### The Young's modulus of crystals that contain arsenic and the search for a target value

The task here is to find, among 12 crystals that contain arsenic, a crystal whose Young's modulus is 112.8 GPa within 7.0 GPa. Each candidate is calculated in turn with r2SCAN in GPAW 26.7.0. Earlier calculations provide the mean nearest-neighbour distance of every candidate. These values are collected in the following table.

```
candidate              mean nearest-neighbour distance (Å)
B2AsP (P-4m2)                                         2.00
Ga2CdPbAs4 (I-42m)                                    2.53
Al3Ga3As5P (P3m1)                                     2.44
Ga2AgAsSeS (C222_1)                                   2.41
AlIn2As3 (I-4m2)                                      2.55
GaAlAs2 (I-42d)                                       2.46
PtAs2 (Pa-3)                                          2.45
Cd2Ge2AsP3 (C2)                                       2.41
GaInAs2 (P-4m2)                                       2.52
Al2BiAs (P3m1)                                        2.56
Al2Ga2AsP3 (Amm2)                                     2.38
ZnSiSbAs (I2_12_12_1)                                 2.47
```

To guide the choice, we rely on earlier results for crystals that contain arsenic: in these, a larger mean nearest-neighbour distance is mostly found together with a lower Young's modulus.

For Al2BiAs, the first candidate, the calculation yields 81.5 GPa. Since the value is too low, we choose GaInAs2, which has a smaller mean nearest-neighbour distance of 2.52 Å. The calculation yields 91.9 GPa. A straight line through the last two results puts the target at a mean nearest-neighbour distance of about 2.44 Å. Of the candidates left, Al3Ga3As5P comes nearest, at 2.44 Å, and it gives 117.7 GPa. This is close enough to the target of 112.8 GPa, so this is the crystal we set out to find.